Among 9 crystals that contain gold, which one has a maximum atomic spin moment of 2.99 μB, within 0.10 μB? To answer this, we calculate the maximum atomic spin moment with LDA in SIESTA, one candidate after another. The structures used here come from an earlier relaxation with PBEsol. The table below gives the density of states near the Fermi level of each candidate, taken from earlier calculations.

| candidate | DOS within 0.2 eV of the Fermi level (states/eV per atom) |
|---|---|
| Ni3Au (Imm2) | 1.7 |
| NiAuO2 (P6_3/mmc) | 0.6 |
| Ni3Au (Cu3Au type) | 1.7 |
| Fe3Au (Cu3Au type) | 1.0 |
| Ni2AuPd (I-4m2) | 1.6 |
| Mn3Au2PtSb3 (P3m1) | 0.3 |
| MnAl5Co2AuPt (Pm) | 0.5 |
| Mn2NiAuSb2 (R3m) | 0.3 |
| MnAlNiAu (Pmmm) | 0.8 |

Earlier results for crystals that contain gold show a pattern. Those with a higher density of states near the Fermi level mostly have a smaller maximum atomic spin moment. This guides the choice of candidates.

The starting candidate is Ni2AuPd. The value obtained is 0.61 μB. The result lies below the target. We therefore turn to a crystal with a lower density of states near the Fermi level: MnAlNiAu, at 0.8 states/eV per atom. Its value is 3.05 μB. This crystal meets the requirement, and the search ends.